# Adjustment of biaxial strain in the (001) plane to obtain a prescribed strain normal to the plane for CuAgHgI4 (P222)

This section describes a search for the biaxial strain in the (001) plane that brings the strain normal to the plane of CuAgHgI4 (P222) to −1.05 %, with a tolerance of 0.20 %. All runs use PBE in VASP. No setting other than -2, -1, +1 and +2 % can be used in a run.

The first run is made at −2 % and gives 2.42 %. The value obtained so far is too high. Since a crystal that is stretched in a plane usually gets thinner across it, the next run is made with −1 %, which gives 1.20 %. A linear estimate places the target at about +0.8 %. Since +1 % is the nearest setting available, the next run is made there, with a result of −1.14 %. This result is accepted as within the tolerance, and the search is concluded.